# Finding the pressure at which AgCl (rock salt) reaches a target density

We look for the pressure at which AgCl (rock salt) has a density of 5.79 g/cm³. A difference of 0.02 g/cm³ is allowed. The runs use GFN1-xTB in tblite. The available settings are 0, 1, 2 and 4 GPa. Runs at any other setting are not possible.

The first setting is 0 GPa. It gives 5.48 g/cm³.

With the value too low, and knowing that pressure raises the density, we choose 1 GPa. This run gives 5.56 g/cm³.

The linear estimate from the last two runs is about 3.9 GPa. The closest setting we can use is 4 GPa. There the result is 5.79 g/cm³.

This is close enough to 5.79 g/cm³. The search ends after three runs.